**Matching a target effective electron mass within a set of crystals that contain oxygen**

Sequential RPBE calculations in SIESTA are used to identify, among 10 crystals that contain oxygen, a crystal with an effective electron mass of 0.5 mₑ within 0.1 mₑ.

From earlier calculations, the candidates have the following band gaps:

```
candidate   structure  band gap (eV)
Sr3ZrTi2O9       Cmmm           2.05
ScAlO3           C2/m           4.06
BaSrHf2O6      P4/mmm           3.61
Hf2Sn3O10        R-3m           0.68
Sc2O3            R-3c           4.11
VAlCd4O8         P2/m           0.51
Zr2GeO6            C2           4.40
Zn2SiO4        spinel           2.37
ZrTiSn2O6        Amm2           1.72
SiO2           C222_1           6.07
```

Among crystals that contain oxygen, previous calculations indicate that those with a larger band gap mostly have a larger effective electron mass, which is used to select the next candidate. Starting with Sc2O3, the effective electron mass is 1.8 mₑ. The next candidate, Zn2SiO4, has a smaller band gap of 2.37 eV, chosen because the last result was too high. Its result is 0.3 mₑ. The value falls short of the target. BaSrHf2O6, whose band gap is larger at 3.61 eV, is calculated next. It gives 0.5 mₑ. This is the crystal that was sought, and the search ends.